A search over the biaxial strain in the (0001) plane for a wanted band gap of HfSe2 (CdI2 type)

At which biaxial strain in the (0001) plane does the band gap of HfSe2 (CdI2 type) reach 1.04 eV, within 0.01 eV? This is answered by calculations with HSE06+D3(BJ) in VASP 6.6.1. Structural relaxation was not part of these runs. It had been done before, with r2SCAN+D3(BJ). The possible settings for a run are limited to -0.75, 0, +0.75 and +1.5 %, so the answer has to be found among these values.

The first run, at 0 %, gives 1.16 eV.

The result exceeds the target. With only one run the direction is unclear, so -0.75 % is tried as a second point and gives 1.03 eV. The result lies close enough to the target of 1.04 eV, and the search stops after two runs.